## Searching among crystals of space group R-3 for a given elastic constant C12

The task is to find, among 12 crystals of space group R-3, a crystal whose elastic constant C12 is 43.2 GPa, with a tolerance of 3.0 GPa. Each candidate is calculated in turn using MACE-MPA-0 in MACE.

Each candidate's formation energy, known from earlier work of this kind, is given in the table that follows.

```
candidate  formation energy (eV/atom)
LaScB2Se6                      -0.881
Na2TaAsO6                      -2.146
TaCd2BiO6                      -1.868
Sc3InO6                        -3.174
BaTiAl2O6                      -3.125
ScAlGa2O6                      -2.626
NbAg2OsO6                      -1.345
Mg3FeS8                        -0.742
Ba2SrRuO6                      -2.253
SnPb3O6                        -1.303
HfCdB2O6                       -2.692
LaIrPb2O6                      -1.707
```

Since earlier results for crystals of space group R-3 show the elastic constant C12 mostly to be lower when the formation energy is higher, the candidates are chosen with this in mind.

The search begins with BaTiAl2O6, for which the calculation gives 78.7 GPa. The result is above the target. We therefore move to a higher formation energy and take Na2TaAsO6 (-2.146 eV/atom), which gives 91.1 GPa. With Na2TaAsO6 the value moved in the wrong direction, which shows that formation energy does not decide everything. The search continues. As the result lies above the target, the next choice is LaScB2Se6, with a higher formation energy of -0.881 eV/atom. It gives 45.7 GPa. This crystal meets the requirement, and the search is complete.